The goal is a mean nearest-neighbour distance of 2.5938 Å for WSe2 (single layer), within 0.0009 Å. We vary the biaxial strain in its plane and calculate each setting with PBE in SIESTA 5.4.2. We can run the calculations only at -1.2, 0, +1.2 and +2.4 %.

We begin with 0 %, which gives 2.5878 Å.

With the value too low, we turn to +1.2 %, because stretching a crystal usually moves its atoms apart. This run gives 2.5937 Å. The result falls within the tolerance, and we stop after two runs.